To find at which pressure the minimum direct gap of Si3CO8 (C2/m) comes to 3.01 eV, within 0.01 eV, we ran calculations with PBE in GPAW 26.7.0. The available settings are limited to 0, 4, 8 and 12 GPa, and no runs are possible between or beyond them.

At 0 GPa, the first calculation gives 3.27 eV.
The starting setting sat at the edge of what is available, and the value it produced is too high. That leaves only settings on one side. Running 4 GPa next gives 3.21 eV.
The value approached the target without reaching it, so the next run moves on to 8 GPa. It gives 3.12 eV.
From the last two runs, a linear estimate places the target near 12.9 GPa. The run at 12 GPa, the nearest available setting, gives 3.02 eV.
That is within the accepted range of the target, so the search finishes here.

The runs discussed so far are summarized below, in the sequence in which they were performed.

\begin{tabular}{lr}
\hline
pressure (GPa) & minimum direct gap (eV) \\
\hline
0 & 3.27 \\
4 & 3.21 \\
8 & 3.12 \\
12 & 3.02 \\
\hline
\end{tabular}